Determination of the pressure that yields a prescribed lattice parameter c in CaCN2 (R-3m)

At which pressure does the lattice parameter c of CaCN2 (R-3m) come to 14.700 Å, within 0.004 Å? This is determined below with PBEsol in Quantum ESPRESSO. The settings considered here are restricted to 0, 2, 4, 6 and 8 GPa.

Starting at 2 GPa, the calculation gives 14.749 Å. It is known that pressure usually shortens the lattice parameters. With the current value too high, the calculation was therefore repeated at 4 GPa, which yielded 14.727 Å. A straight line through the last two runs reaches the target at about 6.5 GPa. The nearest available setting, 6 GPa, gives 14.710 Å. From a straight line through the two most recent results, the target is expected at about 7.2 GPa. The run is made at 8 GPa, the nearest available setting, and gives 14.698 Å. The target is thus reached within the tolerance, and the search was completed after four runs.

A complete list of the runs, arranged chronologically, is given in the following table.

| pressure (GPa) | c (Å) |
|---|---|
| 2 | 14.749 |
| 4 | 14.727 |
| 6 | 14.710 |
| 8 | 14.698 |